**Finding the right biaxial strain in the (100) plane for the volume per atom of MgZnO2 (Cm)**

In this part we want to find the biaxial strain in the (100) plane at which the volume per atom of MgZnO2 (Cm) reaches 11.94 Å³, within 0.01 Å³. To answer this we ran calculations with PET-MAD-S 1.6 in UPET 0.3.1. The runs were limited to -1, 0, +1 and +2 %, so no other settings were available to us.

The run at 0 % comes out at 11.80 Å³.

Since stretching a crystal usually gives it more volume and our value was too low, it made sense to try +1 % next. That run gave 11.90 Å³.

We moved in the right direction, just not far enough. Going on to +2 % gives 11.96 Å³.

So the search ends without a match. The results for the neighbouring settings +1 % and +2 % bracket 11.94 Å³, but both are outside the tolerance. We report +2 %, which is closest with 11.96 Å³. A straight-line estimate between the two gives about +1.7 %.